### Finding the biaxial strain in its plane that gives GaSe (single layer) a chosen film height

I tried to determine the biaxial strain in its plane at which GaSe (single layer) reaches a film height of 4.752 Å, allowing a deviation of 0.004 Å. All runs were done with PBEsol in GPAW 26.7.0. I could only run the calculations at -0.8, 0, +0.8 and +1.6 %.

At −0.8 %, where I began, the value came out as 4.838 Å. The starting setting was already at the limit of the range, and the value was too high, so only one direction was left to search. The run with 0 % gave 4.810 Å.

Using the last two runs for a linear estimate, I expected the target at roughly +1.66 %. At +1.6 %, the closest setting I had, the result was 4.754 Å. Since this lies within the tolerance, I took it as the final result and stopped.